The goal is a minimum direct gap of 5.89 eV, to within 0.20 eV, among 8 crystals that contain calcium. Candidates are calculated one after another with LDA in SIESTA. Geometries come from an earlier relaxation with PBEsol.

The candidates and their known mean atomic mass:

```
candidate           mean atomic mass (u)
SrCaPb2O6 (I-42m)                   63.8
Ca2SiO4 (Pnma)                      24.6
CaHfO3 (P4mm)                       53.3
CaLi2SiO4 (I-42m)                   18.3
BaCaHf2O6 (P4/mmm)                  63.0
CaCdS2O8 (Amm2)                     28.7
Ca2Zr2S3O3 (Fmm2)                   40.7
Cs3Ca2Cl7 (I4/mmm)                  60.6
```

In earlier results for crystals that contain calcium, mean atomic masses and minimum direct gaps mostly move in opposite directions: a higher mean atomic mass, a smaller minimum direct gap. The selection follows this trend. The calculation for SrCaPb2O6, the first candidate, yields 0.27 eV. Since that is too low, Ca2SiO4, with a lower mean atomic mass of 24.6 u, is next. Result: 4.25 eV. The value falls short of the target, so the next candidate has a lower mean atomic mass. CaLi2SiO4, at 18.3 u, gives 5.90 eV. That is the crystal sought. Search complete after three runs.